Target: a shear modulus of 17.5 GPa, within 3.0 GPa. Candidates: 11 crystals of space group I-4m2. Method: PBE in VASP, one calculation per candidate. Here is the volume per atom for each candidate, taken from earlier calculations.

```
candidate   volume per atom (Å³)
Al3AsP2                    21.71
AlIn2As3                   27.40
LaTaGe2O8                  13.14
Al4GaP5                    20.86
Sc2AlN3                    13.25
TiSi2C3                    11.41
Cd2HgSe2S                  28.85
HfPtRuSi2                  15.63
Be2HgTe2Se                 24.91
Mg3Se2S                    25.55
ZrGeO4                     12.83
```

The choice is guided by a trend seen earlier for crystals of space group I-4m2: those with a larger volume per atom tend to have a lower shear modulus.

1. The search opens with HfPtRuSi2, and the result is 86.5 GPa.
2. That is too high, so a crystal with a larger volume per atom is next: AlIn2As3, whose volume per atom is 27.40 Å³. It gives 29.2 GPa.
3. Above target. Next is Cd2HgSe2S, chosen for its larger volume per atom (28.85 Å³), and it gives 14.9 GPa.

That is a match, which ends the search after three runs.